The task is to find the strain along [001] under uniaxial stress at which TiVO4 (Cmmm) has a mean nearest-neighbour distance of 1.936 Å, to within 0.001 Å. The answer is sought through PET-OMat-S calculations in UPET. Runs can be performed only at 0, +1.5, +3 and +4.5 %.

The first calculation, at 0 %, yields 1.961 Å. At the extreme setting used first, the value was too high. This leaves only the settings on one side to be tried. The run at +1.5 % gives 1.957 Å. Further along in the same direction, at +4.5 %, the result is 1.936 Å. That result lies within the tolerance, and the search is complete.